### Finding the share of Sn replaced by Pb that gives CoSn2 (I4/mcm) a wanted mean nearest-neighbour distance

Question: at what share of Sn replaced by Pb is the mean nearest-neighbour distance of CoSn2 (I4/mcm) equal to 2.697 Å, within 0.002 Å? Method: HSE06 calculations with the unnamed plane-wave code. Keep in mind that runs can be done at 0, 25, 50, 75 and 100 % and nowhere in between.

The search begins at 25 %, which gives 2.702 Å. That is too high, and one run does not show which way to go, so we try 75 %. It gives 2.766 Å. The value moved the wrong way. On the other side, at 0 %, it is 2.697 Å. The result is within the tolerance, so no more runs are needed. The search took three runs.